### Searching for a wanted effective electron mass across crystals of space group P-4m2

Which of these 11 crystals of space group P-4m2 has an effective electron mass of 0.30 mₑ, to within 0.04 mₑ? To find out, we calculate the effective electron mass for one candidate at a time, using LDA in VASP 6.6.1.

The table below lists the band gap of each candidate, known from earlier calculations.

| candidate | band gap (eV) |
|---|---|
| AlBN2 | 2.965 |
| SiGeS4 | 1.208 |
| AlInAs2 | 0.686 |
| ZrHf4TiSi2O16 | 4.040 |
| Cd2TeSe | 0.356 |
| CsKCdSe2 | 0.869 |
| Hf3TiO8 | 2.295 |
| CaZnO2 | 1.772 |
| Hf3SnO8 | 2.710 |
| Zr3HfS8 | 0.671 |
| SiPbS4 | 0.447 |

Earlier results for crystals of space group P-4m2 show that those with a larger band gap mostly have a larger effective electron mass as well. We can use this to guide our choice among the candidates.

First we take ZrHf4TiSi2O16, for which the effective electron mass is 2.13 mₑ. The result is above the target. Moving to a smaller band gap leads to SiPbS4, whose band gap is 0.447 eV. The calculation gives 0.15 mₑ. The last two results define a straight line, and that line meets the target at a band gap of about 0.719 eV. Of the remaining candidates, AlInAs2, with 0.686 eV, is the best match. It gives 0.06 mₑ. This is further from the target than before, which the rule of thumb did not predict for AlInAs2. Clearly, other things besides the band gap play a part. We keep searching. Since the value is too low, a crystal with a larger band gap is chosen next. This is SiGeS4, with 1.208 eV, and it gives 0.39 mₑ. A linear estimate from the last two results suggests a band gap of about 1.066 eV. Among the crystals still left, CsKCdSe2 is nearest, at 0.869 eV. Its result is 0.27 mₑ. The result for CsKCdSe2, 0.27 mₑ, meets the target of 0.30 mₑ. The search is finished after five runs.